This search determines the biaxial strain in the (001) plane that brings the mean nearest-neighbour distance of Li2GaRh (F-43m) to 2.5498 Å (tolerance 0.0010 Å). Each run is a PBEsol calculation in VASP. Runs are available only at -2.4, -1.2, 0, +1.2 and +2.4 %.

A first calculation at +2.4 % yields 2.5788 Å. The result so far is too high. Since stretching a crystal usually moves its atoms apart, the next run uses +1.2 %, which gives 2.5694 Å. A straight line through the last two runs reaches the target at about -1.3 %. The nearest available setting, -1.2 %, gives 2.5543 Å. From the last two runs, a straight line places the target at roughly -1.9 %, so the nearest available setting, -2.4 %, is run next and gives 2.5504 Å. The result matches the target of 2.5498 Å within the tolerance, so the search stops after four runs.